# Tuning the volume per atom of Zr5Hf3N8 (P-6m2) by varying the strain along [0001] under uniaxial stress

Here it is shown how the strain along [0001] under uniaxial stress can be found at which the volume per atom of Zr5Hf3N8 (P-6m2) equals 11.53 Å³ to within 0.01 Å³. Each run is a calculation with PET-OMAD-S in UPET 0.3.1. For this question, the settings at which runs can be carried out are -1.5, -0.75, 0, +0.75 and +1.5 %, and no others.

The first run is made at 0 %, and a value of 11.58 Å³ is obtained. The result obtained so far is too high. This can be corrected by using the fact that stretching a crystal usually gives it more volume. On that basis -1.5 % is chosen, giving 11.47 Å³. The next setting is found with a straight line through the last two runs, which meets the target at about -0.68 %. At -0.75 %, the nearest setting available, a value of 11.53 Å³ is obtained. The difference from the target, 11.53 Å³, is now within the tolerance, so the search can be ended.